A minimum optical phonon frequency of 321.0 cm⁻¹, to within 10.0 cm⁻¹, is wanted from among 15 crystals with the antifluorite structure. The minimum optical phonon frequency is worked out in VASP 6.6.1 with PBE, one crystal at a time.

The candidates, with their known mean atomic mass:

```
candidate,mean atomic mass (u)
Mg2Ge,40.4
Cs2S,99.3
Rb2Te,99.5
Na2Se,41.7
Co2P,49.6
Na2O,20.7
Ga2Pt,111.5
Co2Si,48.7
Be2B,9.6
Ca2Ge,50.9
Li2S,15.3
Al2Ru,51.7
In2Pt,141.6
Na2Te,57.9
Na2S,26.0
```

Earlier results for crystals with the antifluorite structure show that those with a higher mean atomic mass mostly have a lower minimum optical phonon frequency. This guides the choice here, though the rule is drawn from crystals with the antifluorite structure only.

For Be2B, the first candidate, the minimum optical phonon frequency is 482.5 cm⁻¹.

Too high. The next candidate should have a higher mean atomic mass, so Na2Te (57.9 u) is tried. It gives 133.5 cm⁻¹.

A straight line through the two latest results meets the target at a mean atomic mass of about 32.0 u. Na2S (26.0 u) is the nearest still untried, and it gives 181.8 cm⁻¹.

Too low. The next candidate should have a lower mean atomic mass, so Li2S (15.3 u) is tried. It gives 317.9 cm⁻¹.

This is the crystal that was looked for, so the search ends here.